Setting the strain along [100] under uniaxial stress so that AlGaIn2As4 (Pm) has the required volume per atom

Find the strain along [100] under uniaxial stress that brings the volume per atom of AlGaIn2As4 (Pm) to 26.736 Å³ within 0.008 Å³. Calculations use SevenNet-l3i5 in SevenNet. The runs are restricted to 0, +0.5, +1 and +1.5 %, and no other settings are available.

We start at 0 % and obtain 26.624 Å³. The value so far is too low. Since stretching a crystal usually gives it more volume, the next setting to try is +1 %, which gives 26.736 Å³. This falls within the tolerance, which ends the search.